Which of 15 films that contain indium has a band gap of 1.30 eV, to within 0.05 eV, is determined by calculating one candidate after another with PBEsol in VASP. Earlier calculations provide the mean nearest-neighbour distance of every candidate, as summarised in the table below.

| candidate | crystal structure | film | mean nearest-neighbour distance (Å) |
|---|---|---|---|
| AlIn5N6(10-10) | P31m | 10.4 Å | 2.0222 |
| InTe(110) | C2/m | 12.4 Å | 2.8986 |
| In3Sb2P(010) | Imm2 | 13.4 Å | 2.6416 |
| LaInCd2(111) | – | 8 Å, Cd at the surface | 3.1607 |
| Al4InP5(11-20) | R3m | 7.8 Å | 2.3545 |
| GaIn2SbAs2(010) | Imm2 | 12.9 Å | 2.5519 |
| AlInAs2(11-20) | P3m1 | 8.3 Å | 2.4872 |
| GaIn2Sb2As(010) | Imm2 | 5.7 Å | 2.7968 |
| LaInRh2Sb(100) | I4mm | 6.6 Å | 2.6209 |
| In2Au(111) | antifluorite | 11.3 Å | 2.8360 |
| InCo(110) | CsCl type | 17.4 Å | 2.6313 |
| GaIn(001) | – | 9 Å, Ga at the surface | 2.9754 |
| InAg2IN2(100) | I-4m2 | 8.5 Å | 2.2759 |
| LiInSi2O6(001) | C2/c | 5.1 Å | 1.6895 |
| Sc3In2N5(010) | Immm | 6.9 Å | 2.2328 |

For films that contain indium, a larger mean nearest-neighbour distance has been found in earlier results to go mostly with a smaller band gap, and the selection was guided accordingly.

1. For GaIn(001), the first candidate, the band gap is calculated to be 0.00 eV.
2. Since the value is too low, the search moves to a smaller mean nearest-neighbour distance. For AlIn5N6(10-10), with 2.0222 Å, 0.62 eV is obtained.
3. As the value falls short of the target, a candidate with a smaller mean nearest-neighbour distance is chosen, namely LiInSi2O6(001) (1.6895 Å), which yields 1.32 eV.

This is within the tolerance of the target, 1.30 eV, and this crystal is therefore identified as the one sought. The search ended after three runs.